## Search over pressure for a target volume per atom of Rb2S (antifluorite)

For Rb2S (antifluorite), the question was at which pressure its volume per atom would equal 31.0 Å³, within 0.4 Å³. It was answered with r2SCAN+rVV10 calculations run in VASP 6.6.1. The settings open to the runs were limited to 0, 2, 4 and 6 GPa.

The first run, at 0 GPa, gave 38.3 Å³.

The value so far was too high. Since pressure lowers the volume per atom, the next run used 2 GPa, which gave 35.1 Å³.

From the last two runs, a linear estimate placed the target near 4.6 GPa. The closest setting that could be used was 4 GPa, where the value was 32.9 Å³.

A straight line through the last two runs reached the target at about 5.7 GPa. The nearest available setting was 6 GPa, which gave 31.2 Å³.

Since this lay within the tolerance, the search was complete.